Elastic constant C33 among crystals of space group R-3m

Here the candidates are 8 crystals of space group R-3m, and the target is an elastic constant C33 of 176 GPa within 10 GPa. We compute it with PBE in the unnamed plane-wave code for one crystal at a time. From earlier calculations we have the following values of volume per atom for the candidates.

| candidate | volume per atom (Å³) |
|---|---|
| Y2ScInN4 | 13.5 |
| SrCaO2 | 15.8 |
| Pb2SeS | 28.5 |
| InFe2Co4Sb | 13.5 |
| TiNbAl2Ru4 | 14.5 |
| Cs4PBr | 54.3 |
| Sn2SeS | 26.3 |
| Ge2SeS | 21.4 |

Previous results for crystals of space group R-3m indicate that the elastic constant C33 is mostly lower when the volume per atom is larger. That helps us choose among the candidates. For Cs4PBr, the first crystal we calculate, the elastic constant C33 is 11 GPa. The result is below target, so Pb2SeS, with a smaller volume per atom of 28.5 Å³, is next. It gives 74 GPa. With the value too low, the next choice is SrCaO2, which has a smaller volume per atom of 15.8 Å³ and gives 181 GPa. We have found the crystal we were looking for, after three runs.